Among 10 crystals that contain gallium, one was sought whose volume per atom came to 12.62 Å³, to within 0.60 Å³. The candidates were calculated one by one with SevenNet-0, using SevenNet. The mean atomic mass of each candidate was already known and is listed in the following table.

```json
[
  {"candidate": "Ga2SiO5", "structure": "Pnma", "mean atomic mass (u)": 31},
  {"candidate": "AlGa3P4", "structure": "Pmm2", "mean atomic mass (u)": 45},
  {"candidate": "LiGa2Ni", "structure": "Heusler", "mean atomic mass (u)": 51},
  {"candidate": "PrAl2Ga2", "structure": "I4/mmm", "mean atomic mass (u)": 67},
  {"candidate": "GaCuO2", "structure": "R3m", "mean atomic mass (u)": 41},
  {"candidate": "Ga5InSb3As3", "structure": "Cm", "mean atomic mass (u)": 88},
  {"candidate": "Ga5InAs5P", "structure": "P1", "mean atomic mass (u)": 72},
  {"candidate": "Al2GaN3", "structure": "P3m1", "mean atomic mass (u)": 28},
  {"candidate": "Ga4BiAs3", "structure": "Pmm2", "mean atomic mass (u)": 89},
  {"candidate": "Zn2GaPt", "structure": "F-43m", "mean atomic mass (u)": 99}
]
```

For crystals that contain gallium, earlier work had found that the volume per atom tended to be larger when the mean atomic mass was higher. This served as a guide in choosing candidates. The first candidate was PrAl2Ga2, whose volume per atom came out at 20.30 Å³. Too high a value led to Ga2SiO5, whose mean atomic mass of 31 u was lower. The calculation gave 11.73 Å³. A straight line through the last two results put the target at a mean atomic mass of about 35 u. Of the candidates left, GaCuO2 came nearest, at 41 u, and it gave 12.30 Å³. This crystal matched the target, and the search was complete after three runs.